At what strain along [100] under uniaxial stress does the transverse strain of W3MoO12 (I4mm) come to −0.45 %, within 0.06 %? Calculations with r2SCAN in VASP provide the answer. I could run the calculations only at the following settings: -2.4, -1.2, +1.2 and +2.4 %.

My first calculation was made at +1.2 % and gave −0.25 %.

The last result was too high, and because a crystal that is stretched in one direction usually shrinks across it, the following run used +2.4 %. It returned −0.47 %.

The result meets the target of −0.45 % within the tolerance, which ended the search after two runs.

Between the runs, the value of −0.45 % would be met exactly at roughly +2.29 %.